### Biaxial strain in the (001) plane as a control on the minimum direct gap of HfSiO4 (I4_1/amd)

We sought the biaxial strain in the (001) plane at which the minimum direct gap of HfSiO4 (I4_1/amd) reached 5.967 eV to within 0.040 eV, using LAK calculations in VASP 6.6.1. Structural relaxation had been done separately, with r2SCAN. Runs were possible only at -3, -1.5, 0, +1.5 and +3 %.

We started at -3 %, which gave 6.850 eV. With the first run at one end of the range and its value too high, the remaining settings all lay on one side. We ran 0 % next and obtained 6.473 eV.

Following a straight line through the previous two runs to about +4.0 %, we ran at the nearest setting, +3 %, and obtained 5.962 eV. This met the target of 5.967 eV within the tolerance after three runs in total.

The runs described above are summarised below in chronological order.

| strain (%) | minimum direct gap (eV) |
|---|---|
| -3 | 6.850 |
| 0 | 6.473 |
| 3 | 5.962 |